# Finding the pressure that gives MnPtSn (half-Heusler) a target net spin moment per atom

Using PW91 in FLEUR, the pressure was adjusted from run to run to bring the net spin moment per atom of MnPtSn (half-Heusler) to 1.156 μB, within 0.004 μB. The calculations use structures previously relaxed with a different method, PBEsol. The available settings are limited to 0, 3, 6 and 12 GPa.

At 0 GPa, the starting point, the result is 1.181 μB. The first run used a setting at one end of the available range, and its value was too high. Only settings on one side therefore remain, and the next is 3 GPa, which gives 1.154 μB. The result falls within the tolerance, which completes the search. By interpolation, the value of exactly 1.156 μB corresponds to roughly 2.78 GPa.